# Finding the biaxial strain in the (0001) plane at which Si5Ge4Sn (R3m) reaches a set volume per atom

At which biaxial strain in the (0001) plane does the volume per atom of Si5Ge4Sn (R3m) reach 22.322 Å³, within 0.050 Å³? I answer this with PET-OMAD-S calculations in UPET 0.3.1. The available settings are -1.6, -0.8, 0, +0.8 and +1.6 %. I cannot run the calculation at any other value.

At +0.8 %, the first calculation yields 22.597 Å³. At this point the result was too high. It is known that stretching a crystal usually gives it more volume, so the next run used 0 % and gave 22.336 Å³. With that, the target is met and no further runs are needed.